We ask at which biaxial strain in the (100) plane the mean nearest-neighbour distance of Ti6CN5 (C2/m) reaches 2.1024 Å, within 0.0010 Å. PBEsol calculations in Quantum ESPRESSO 7.5 answer this. Calculations are available only at -1, 0, +1 and +2 %.

The search begins at 0 %, with a result of 2.0934 Å. So far the value is too low. The next setting is +2 %, chosen because stretching a crystal usually moves its atoms apart. It gives 2.1108 Å. The last two runs suggest, by a straight line, about +1.0 %. The closest setting we can use is +1 %. It yields 2.1018 Å. The result lies within the tolerance. The search ends after three runs.